The search described below seeks the biaxial strain in the (001) plane at which Al4AsP3 (Cm) has a volume per atom of 22.5 Å³, within 0.1 Å³, with every run done with PBE in VASP 6.6.1. Runs are available at 0, +1.2, +2.4 and +3.6 % and at no other settings, which means the setting in question can only be one of these.

The first run, at +1.2 %, gives 21.8 Å³. It is known that stretching a crystal usually gives it more volume. With the current value too low, this pointed the search toward +3.6 %, and the run there gave 22.4 Å³. This lies within the tolerance, so the search ends here after two runs.